# Minimum optical phonon frequency among crystals of three elements

We look for a crystal with a minimum optical phonon frequency of 126 cm⁻¹, allowing 3 cm⁻¹. There are 10 candidates, all crystals of three elements. The calculations use PBEsol in VASP 6.6.1, one candidate at a time. The bulk modulus of every candidate is known from earlier calculations. Here they are.

\begin{tabular}{lrr}
\hline
candidate & structure & bulk modulus (GPa) \\
\hline
Ga2InAs3 & P3m1 & 63 \\
Al3Cu2Ir & P4/mmm & 160 \\
PdIrSi2 & P4/mmm & 215 \\
HfSO & P2\_13 & 154 \\
ScPO4 & Cmmm & 227 \\
In2CS & P3m1 & 73 \\
GaAlSb2 & P2/m & 50 \\
SrAl2As2 & P6\_3/mmc & 59 \\
Rb4HfSe4 & P-43m & 16 \\
Al2InAs3 & P3m1 & 66 \\
\hline
\end{tabular}

Earlier results for crystals of three elements show that a higher bulk modulus mostly goes with a higher minimum optical phonon frequency. We use this to choose. The first candidate is In2CS. Its minimum optical phonon frequency comes out as 64 cm⁻¹. The value is too low. A higher bulk modulus should help, so we try PdIrSi2 (215 GPa). It gives 62 cm⁻¹. The rule of thumb did not hold for PdIrSi2. Its result moved away from the target. The bulk modulus is not all that counts. The search goes on. Because the result was too low, the search turned to a higher bulk modulus. ScPO4, with a bulk modulus of 227 GPa, gave 126 cm⁻¹. This is the crystal we were looking for.